A search over the strain along [010] under uniaxial stress for a target band gap of K3Ca2SbO6 (Fddd)

The task is to find the strain along [010] under uniaxial stress that brings the band gap of K3Ca2SbO6 (Fddd) to 2.949 eV, within 0.005 eV. Each run is a calculation with PBEsol in VASP. Only the settings -3.6, -2.4, -1.2 and 0 % can be computed. Values between them are not available.

A first calculation at 0 % yields 2.843 eV. The value from the first run is too low. That run used the outermost setting, so nothing lies further in that direction. We therefore turn to −2.4 %, and obtain 2.916 eV. The last two runs define a straight line. It meets the target at roughly −3.5 %. The closest setting available is −3.6 %, with a result of 2.952 eV. This is within the tolerance. No further run is needed.